Setting the lattice parameter c of AlBiS3 (R3c) by pressure

Target: a lattice parameter c of 16.94 Å for AlBiS3 (R3c), within 0.01 Å. Setting: pressure. Method: PET-OMat-S in UPET. For this, the options are 0, 0.5, 1 and 1.5 GPa, with nothing outside that list.

At 1.5 GPa, the first result is 16.75 Å. So far the result is too low, and pressure usually shortens the lattice parameters. That points to 0.5 GPa, and the run there gives 16.88 Å. By a linear estimate from the last two points, the target sits at about 0.04 GPa. The run at 0 GPa, the closest available, gives 16.94 Å. This result is within tolerance, and the search is done.